For FeCo (CsCl type), the volume per atom should be 10.933 Å³, within 0.020 Å³. Which share of Fe replaced by Al gives this? PBEsol calculations in VASP 6.6.1 are used to find out. We can run the calculation at 0, 33.3, 66.7 and 100 % only.

First run: 100 %. Result: 11.243 Å³. The first value was too high, and it came from an end setting. Only one direction is open. The next run uses 33.3 % and gives 11.087 Å³. The last step went the right way, but not far enough. The next run is at 0 %, further on. It gives 10.941 Å³. This is within the tolerance. The search ends.